Finding the pressure that gives SiC (wurtzite) a chosen density

For SiC (wurtzite), the task is to find the pressure at which the density equals 3.35 g/cm³ to within 0.01 g/cm³. The runs below are PET-MAD-S 1.6 calculations done in UPET. Calculations are available at 0, 5, 10 and 20 GPa and at no other settings.

A first calculation at 5 GPa yields 3.29 g/cm³. To correct a value that is too low, we use the fact that pressure raises the density. This leads to 10 GPa, and the run gives 3.36 g/cm³. This meets the tolerance, and the search finishes.